Matching a target change in volume per atom within a set of point defects in crystals that contain tellurium

Among 10 point defects in crystals that contain tellurium, one with a change in volume per atom of 11.35 %, within 0.10 %, is to be found. Candidates are calculated one at a time with HSE06 in VASP 6.6.1.

The candidates and their distance to the site's neighbours, taken from earlier calculations:

```
candidate      crystal structure                      defect  mean distance to neighbours (Å)
GaCuTe2                    I-42d                      25% Ge                             2.75
Ag2HgSiTe2Se2                 C2  Li-doped, cell of 32 atoms                             2.69
Cu2HgSnTe4                 I-42m                      25% Pb                             3.10
Bi2TeO2                   I4/mmm                      25% Sb                             2.13
ZnTe                 zinc blende                    6.25% Cl                             2.68
CuAgHgGeTe4                  I-4  Na-doped, cell of 40 atoms                             3.01
BeTe                 zinc blende                     12.5% S                             2.22
Mg2AlAgTe4                 I-42m   S-doped, cell of 40 atoms                             2.49
CdCuAgSiTe4                  I-4  Au-doped, cell of 40 atoms                             2.75
VAg3Te4                    P-43m                    12.5% Bi                             2.78
```

The choice was guided by earlier results for point defects in crystals that contain tellurium: where the distance to the site's neighbours is larger, the change in volume per atom is mostly larger as well. The search starts with S-doped Mg2AlAgTe4, for which a change in volume per atom of -1.89 % is obtained. Too low. Next comes Cu2HgSnTe4 with 25% Pb, whose distance to the site's neighbours is larger (3.10 Å). Result: 11.39 %. The crystal sought has been found.